### Finding the pressure at which AlB7N8 (Imm2) reaches a target band gap

Task: find the pressure that gave AlB7N8 (Imm2) a band gap of 2.974 eV, to within 0.020 eV. The calculations were done with r2SCAN+rVV10 in VASP. Before these calculations, the crystal structures had been relaxed with PBE+D3(BJ). Only 0, 1.5, 3 and 6 GPa were open to calculation, so the answer had to be chosen from among these values.

We began at 0 GPa and obtained 3.132 eV.

With the first run at the end of the available range and its result too high, every remaining candidate lay on one side. We took 1.5 GPa next and obtained 3.064 eV.

A straight line through the last two runs reached the target at about 3.5 GPa. The nearest available setting was 3 GPa, which gave 2.987 eV.

The value was within the tolerance of the target, which ended the search.